Among 10 crystals of three elements, I looked for one with a mean nearest-neighbour distance of 1.9048 Å, within 0.0500 Å, calculating the mean nearest-neighbour distance with PET-OMat-S+D3(BJ) in UPET 0.3.1 for one candidate at a time.

The known values of mean atomic mass for the candidates are these:

```
candidate,mean atomic mass (u)
AlB7N8 (Imm2),13.42
GaAlN2 (R3m),31.18
InAlN2 (Cm),42.45
AlH3O3 (P2_1/c),11.14
Sc4Te3S3 (Cm),65.88
Al5GaAs6 (Pmm2),54.51
ZnGeO3 (R-3),37.20
MgCd2Te3 (P3m1),105.32
La2TiO5 (Pnma),50.71
KMgSb (P4/nmm),61.72
```

Among crystals of three elements, a higher mean atomic mass has mostly gone together with a larger mean nearest-neighbour distance in earlier results, and this guided the search.

I began with Sc4Te3S3, whose mean nearest-neighbour distance came out as 2.6679 Å.

To bring the value down, the next crystal needed a lower mean atomic mass. I took GaAlN2, with 31.18 u, and the result was 1.9046 Å.

The search can stop here, as this crystal matches the target value, 1.9048 Å.